The question was at which biaxial strain in the (001) plane the volume per atom of Mg2SiSnN4 (I-4) reaches 12.201 Å³, to within 0.010 Å³. I've tried to answer it with PET-OMat-S+D3(BJ) calculations in UPET. We can run at 0, +1.5, +3 and +4.5 %, but not at anything in between or beyond those.

Starting at +4.5 %, I obtained 12.404 Å³. Because stretching a crystal usually gives it more volume, a value that is too high tells you which side of the range to search. I therefore went to +1.5 % and got 12.285 Å³. A straight line through the last two runs reaches the target at about -0.6 %. The nearest available setting is 0 %, which gave 12.207 Å³. That falls within the tolerance, so no further runs were needed.

The table below gathers all of those runs, in the order they were made.

| strain (%) | volume per atom (Å³) |
|---|---|
| 4.5 | 12.404 |
| 1.5 | 12.285 |
| 0 | 12.207 |